This section determines the biaxial strain in the (0001) plane at which Ga4InN5 (R-3m) has a band gap of 0.55 eV, within 0.01 eV, using PBEsol in VASP. For this search, the permitted settings are -1, 0, +0.5 and +1 % and no others.

A first run at 0 % results in 0.44 eV. Too low so far. A single run cannot show the direction, so the next run is at −1 %, which gives 0.55 eV. With this, the search is complete after two runs.